Goal: among 11 indium-doped crystals that contain selenium, one with a change in volume per atom of -0.65 %, within 0.10 %. Candidates run one by one with PET-OMAD-S in UPET.

Distance to the site's neighbours for each candidate, from earlier calculations:

```
candidate     crystal structure                      defect  mean distance to neighbours (Å)
Zn2SeS                    P-4m2  In-doped, cell of 32 atoms                            2.487
Zn2TeSe                     R3m  In-doped, cell of 28 atoms                            2.713
TlMo3Se3                 P6_3/m  In-doped, cell of 28 atoms                            3.460
Zn3Ga2Se6                    R3  In-doped, cell of 33 atoms                            2.599
Sn4Pb2Te3Se3               P2/m  In-doped, cell of 24 atoms                            3.024
Zn3CdSe4                  P-43m  In-doped, cell of 32 atoms                            2.602
GaCuSe2                   I-42d  In-doped, cell of 32 atoms                            2.591
ZnCd3SeS3                  Ima2  In-doped, cell of 32 atoms                            2.518
Cd4Te3Se                     Pm  In-doped, cell of 32 atoms                            2.754
ZnSnTeSe                    R3m  In-doped, cell of 28 atoms                            2.945
Cd6TeSeS4                  P3m1  In-doped, cell of 36 atoms                            2.525
```

The choice is guided by earlier results for indium-doped crystals that contain selenium: where the distance to the site's neighbours is larger, the change in volume per atom is mostly smaller.

Start with In-doped Cd6TeSeS4. Its change in volume per atom is 0.77 %.

This is too high, so a crystal with a larger distance to the site's neighbours is taken next: In-doped Sn4Pb2Te3Se3, whose distance to the site's neighbours is 3.024 Å. It gives -0.54 %.

The result is too high, so In-doped TlMo3Se3 follows, its distance to the site's neighbours larger at 3.460 Å. Result -0.61 %.

It is within tolerance, so this is the crystal sought.